This part of the data set asks which of 9 crystals that contain cobalt has a volume per atom of 14.5 Å³, within 0.2 Å³. The volume per atom is calculated for one candidate at a time with PBE+U in VASP. The search uses the mean atomic mass of each candidate, already known and given in this table.

```
candidate            mean atomic mass (u)
Y2Al2Co2O9 (Pbam)                    32.9
Cs4Co3NiF12 (Im-3m)                  49.8
FeCo2F9 (P1)                         28.7
Sr4CoWO8 (Cmmm)                      51.5
NaCo3F7 (C2/c)                       30.3
CoTeO4 (P2_1/c)                      41.8
Co5CuO8 (R-3m)                       34.7
MnCoHgF6 (P4_2nm)                    47.6
Na2CoO2F (P-3m1)                     26.0
```

Within crystals that contain cobalt, previous results show a link between the two properties: a higher mean atomic mass mostly means a larger volume per atom. The next candidate is chosen with this in mind. The search begins with Na2CoO2F, which gives 10.3 Å³. The last result is too low, so a crystal with a higher mean atomic mass is next: MnCoHgF6, whose mean atomic mass is 47.6 u. It gives 14.4 Å³. MnCoHgF6 gives 14.4 Å³, which meets the target of 14.5 Å³. In all, two runs were made.